Matching a wanted ionisation energy within a set of films that contain tellurium

We now ask which of 13 films that contain tellurium has an ionisation energy of 4.94 eV, within 0.05 eV. The ionisation energy is calculated with PBEsol in the unnamed code, one candidate at a time. Earlier calculations provide the mean nearest-neighbour distance of every candidate, which we collect here.

| candidate | crystal structure | film | mean nearest-neighbour distance (Å) |
|---|---|---|---|
| Pb4TeSe2S(110) | P4mm | 15.4 Å | 2.880 |
| CdCu2SiTe4(100) | I-42m | 15.2 Å | 2.534 |
| Ag2SnTe2Se(010) | Cmc2_1 | 6.7 Å | 2.642 |
| MgZn2Hg2Te5(100) | I-4m2 | 4.5 Å | 2.640 |
| Mg2CdHgTe4(11-20) | P3m1 | 9.2 Å | 2.749 |
| Pb5Te2Se2S(010) | R3m | 8.8 Å | 2.857 |
| Mg5Zn5Te6S4(110) | – | 11 Å, S at the surface | 2.479 |
| Zn2Cd3Te3S2(11-20) | R3m | 4.3 Å | 2.483 |
| Sn3Te2S(10-10) | P-3m1 | 7.5 Å | 2.800 |
| GeSn4Te5(100) | I4 | 19.7 Å | 2.933 |
| GeTe2O6(010) | P2_1/c | 10.3 Å | 1.892 |
| Ge3TeSeS(11-20) | P3m1 | 7.9 Å | 2.538 |
| Ge3SnTe2Se2(010) | Cm | 10.3 Å | 2.634 |

In earlier results for films that contain tellurium, crystals whose mean nearest-neighbour distance is larger mostly have an ionisation energy that is lower. This gives us a reasonable order in which to try the candidates.

The calculation for GeSn4Te5(100) comes first and gives 4.33 eV. We are below the target, and a crystal with a smaller mean nearest-neighbour distance comes next: Ag2SnTe2Se(010), at 2.642 Å. Its result is 5.21 eV. The last two results give a linear estimate. The target should lie at a mean nearest-neighbour distance of about 2.731 Å. Among those left, Mg2CdHgTe4(11-20) is closest at 2.749 Å. It yields 5.48 eV. For Mg2CdHgTe4(11-20), the value went the wrong way, contrary to the rule of thumb. The mean nearest-neighbour distance evidently does not decide everything, and the search goes on. We are above the target, and a crystal with a larger mean nearest-neighbour distance comes next: Pb4TeSe2S(110), at 2.880 Å. Its result is 4.38 eV. From a linear estimate based on the last two runs, the target should lie at a mean nearest-neighbour distance near 2.813 Å. The closest candidate left is Sn3Te2S(10-10), with 2.800 Å. Its result is 4.92 eV. The result lies within the tolerance, which makes this the crystal sought. No further candidates need to be checked.